**In-plane stress of LaH2 (fluorite) as a function of biaxial strain in the (001) plane**

The aim here is to find the biaxial strain in the (001) plane at which LaH2 (fluorite) has an in-plane stress of 0.485 GPa, give or take 0.090 GPa. Each run uses PBEsol in VASP. Runs can be done only at -1, -0.5, +0.5 and +1 %, and at no other settings.

Run one is at -0.5 % and comes out at -0.432 GPa. +0.5 % comes next, because the value is too low and more stretching needs more tensile stress. This run gives 0.433 GPa. This is close enough to 0.485 GPa, and the search ends.